At which biaxial strain in the (0001) plane does the mean nearest-neighbour distance of Si9Ge (R3m) come to 2.322 Å? We accept results within 0.002 Å. The calculations use Tersoff in LAMMPS 22 Jul 2025. The runs are limited to -3, -1.5, 0, +1.5 and +3 %.

At 0 %, the first run gives 2.356 Å.

The result was too high, so the setting had to change. From physics, stretching a crystal usually moves its atoms apart. This points to -1.5 %, which gave 2.340 Å.

A linear estimate from the last two runs gives about -3.2 %. The closest setting we have is -3 %. The run there gives 2.322 Å.

This is within the tolerance, and the search is finished.